Searching point defects in crystals that contain titanium for a wanted substitution energy

This entry searches 15 point defects in crystals that contain titanium for one with a substitution energy of 4.60 eV, allowing 0.20 eV. I calculate candidates in turn with PBEsol, using VASP. Earlier calculations already give the change in volume per atom for every candidate. These values are collected in the following table.

| candidate | crystal structure | defect | change in volume (%) |
|---|---|---|---|
| TiN | rock salt | Sn-doped, cell of 32 atoms | 2.372 |
| TiC | rock salt | O-doped, cell of 32 atoms | −0.221 |
| Ti2MnCo | Heusler | V-doped, cell of 32 atoms | −0.540 |
| HfTiN | Cmmm | Pb-doped, cell of 24 atoms | 3.417 |
| HfTiB4 | P6/mmm | Nb-doped, cell of 24 atoms | 0.968 |
| Ti4Sb3 | I-43d | Sn-doped, cell of 28 atoms | 0.001 |
| Ti2CrCN2 | P-3m1 | B-doped, cell of 24 atoms | 1.035 |
| Ti2Ni | antifluorite | Ag-doped, cell of 24 atoms | 2.604 |
| TiVSi2 | Cmmm | Mn-doped, cell of 32 atoms | −0.452 |
| HfTi3N2 | Amm2 | C-doped, cell of 24 atoms | 0.745 |
| Zr3Ti2Si3 | P6_3/mcm | Ag-doped, cell of 32 atoms | 0.464 |
| Ti8N5 | P-4m2 | O-doped, cell of 26 atoms | −0.118 |
| Ti2Nb2CN3 | I4/mmm | W-doped, cell of 32 atoms | −0.497 |
| TiH2 | fluorite | Sn-doped, cell of 48 atoms | 2.777 |
| MgTiO3 | R3c | Ta-doped, cell of 40 atoms | 1.061 |

The choice is guided by earlier results for point defects in crystals that contain titanium. In these, crystals with a larger change in volume per atom mostly also have a higher substitution energy.

The calculation for Ag-doped Ti2Ni, the first candidate, gives 1.72 eV. The result is below the target. I turn to a crystal with a larger change in volume per atom, Pb-doped HfTiN (3.417 %), which gives 4.63 eV. With this, the crystal that meets the target of 4.60 eV is found, and the search ends.